The thickness of a film with (11-20) faces at which the ionisation energy of GaAlAs2 (R3m) reaches 5.20 eV, within 0.01 eV, was determined by calculations with RPBE+D3 in GPAW 26.7.0. All structures used here had first been relaxed with PBEsol. Runs can only be carried out at the following settings: 4, 6, 8 and 10 Å.

The first run, at 6 Å, gave 4.99 eV.
Too low a value was obtained, and one run does not show which way to go. A second run at 4 Å gave 5.20 eV.
This agrees with the target of 5.20 eV within the tolerance. In total, two runs were made.